Here is how I searched 13 crystals that contain tin for a band gap of 2.494 eV, within 0.100 eV. The runs used PBEsol in GPAW 26.7.0, one candidate at a time. All crystal structures come from an earlier relaxation with LDA. The mean atomic mass is already known for every candidate. Here it is:

```json
[
  {"candidate": "Sn3C", "structure": "P-3m1", "mean atomic mass (u)": 92.04},
  {"candidate": "ZnSnP2", "structure": "I-42d", "mean atomic mass (u)": 61.51},
  {"candidate": "SnO2", "structure": "rutile", "mean atomic mass (u)": 50.24},
  {"candidate": "Li8SnO6", "structure": "P6_3cm", "mean atomic mass (u)": 18.01},
  {"candidate": "SiGe2Sn", "structure": "P2", "mean atomic mass (u)": 73.01},
  {"candidate": "Ge2SnTe2Se", "structure": "P3m1", "mean atomic mass (u)": 99.69},
  {"candidate": "GeSnO4", "structure": "Cmmm", "mean atomic mass (u)": 42.56},
  {"candidate": "Li6Zn2Pt6GeSn", "structure": "Fmm2", "mean atomic mass (u)": 95.89},
  {"candidate": "CoNiSiSn", "structure": "P4mm", "mean atomic mass (u)": 66.11},
  {"candidate": "SnPbO3", "structure": "Amm2", "mean atomic mass (u)": 74.78},
  {"candidate": "ZrSnPb2S2O4", "structure": "I4/m", "mean atomic mass (u)": 75.24},
  {"candidate": "SnSiO3", "structure": "Amm2", "mean atomic mass (u)": 38.96},
  {"candidate": "Ba2TiSnO6", "structure": "P4mm", "mean atomic mass (u)": 53.72}
]
```

Earlier results help here. For crystals that contain tin, those with a higher mean atomic mass mostly show a smaller band gap. So the mean atomic mass guides the search.

1. First up was ZnSnP2. The result was 0.908 eV.
2. The result was below the target. So I went to a lower mean atomic mass and chose Li8SnO6 (18.01 u). That gave 2.558 eV.

This one fits, so I stopped here.